## Candidates for a target band gap among crystals of space group Cm that contain sulfur

This memo records a search among 11 crystals of space group Cm that contain sulfur for a band gap of 0.69 eV within 0.10 eV, calculating one candidate at a time with SCAN in VASP. The geometries used here come from an earlier relaxation with r2SCAN. The candidates and their known mean atomic mass values are as follows.

```
candidate   mean atomic mass (u)
Ge3Sn2Se4S                  80.3
Zn2SeS                      60.4
Zr2Si2SO7                   31.9
Hg2SeS                     128.1
Hg7Te5S2                   150.4
Cd7Te5SeS                  109.7
Ge2Bi2Te4S                 122.9
Hf5Se3S                    129.0
Mg2SeS                      39.9
Cd2SeS                      84.0
Zn7Te5SeS                   86.2
```

Guide for crystals of space group Cm that contain sulfur: a higher mean atomic mass mostly means a smaller band gap, according to earlier results.

The first candidate is Hg7Te5S2, with a band gap of 0.00 eV.

To raise the value, a crystal with a lower mean atomic mass is taken: Hf5Se3S, at 129.0 u. Its result is 0.00 eV.

The result is below the target, so the next candidate has a lower mean atomic mass: Cd7Te5SeS, at 109.7 u. It gives 0.75 eV.

Result accepted: Cd7Te5SeS, with 0.75 eV. This meets the target of 0.69 eV after three runs.